Which of 10 crystals of space group Pm that contain palladium has a volume per atom of 15.388 Å³, within 0.200 Å³? To answer this, we calculate the volume per atom with r2SCAN in the unnamed plane-wave code, one candidate at a time.

For each candidate we already know the mean atomic mass, as the following table shows.

| candidate | mean atomic mass (u) |
|---|---|
| NiPd2PtGe4 | 95 |
| PdPt3TeO3 | 108 |
| In2NiCuAgPd3 | 97 |
| PdPt3Si2Ge2 | 112 |
| PdIr3Si3Ge | 105 |
| PdPtSiGe | 101 |
| Ni2Pd2SiGe3 | 72 |
| Ni7PdSi4Ge4 | 58 |
| PdPt3TeSe3 | 132 |
| PdPt3TeS3 | 114 |

For crystals of space group Pm that contain palladium, a higher mean atomic mass has mostly gone together with a larger volume per atom in earlier results. We use this to decide which candidate to try.

For the first candidate, PdPt3TeO3, the volume per atom is 15.842 Å³. Too high. PdPtSiGe, with a lower mean atomic mass of 101 u, comes next. It yields 15.610 Å³. A straight line through the last two results puts the target at a mean atomic mass of about 94 u. Of the remaining candidates, NiPd2PtGe4 comes nearest, with 95 u, and gives 15.521 Å³. With this result the search ends: this crystal is the one that was looked for.